# Pressure required for a target mean nearest-neighbour distance in AlNi (CsCl type)

Calculations with PBE in SIESTA determine the pressure at which the mean nearest-neighbour distance of AlNi (CsCl type) comes to 2.4668 Å, within 0.0030 Å. Runs are available only at 0, 4, 8 and 12 GPa.

At 12 GPa, the first result is 2.4519 Å. It is known that pressure usually brings the atoms closer together. The value so far being too low, 4 GPa was chosen next and gave 2.4861 Å. By a straight line through the two latest values, the target lies at about 8.5 GPa. At 8 GPa, the nearest setting, the result is 2.4686 Å. The target of 2.4668 Å is met within the tolerance, and the search is complete.

The following table gives every run described above, in order of execution.

| pressure (GPa) | mean nearest-neighbour distance (Å) |
|---|---|
| 12 | 2.4519 |
| 4 | 2.4861 |
| 8 | 2.4686 |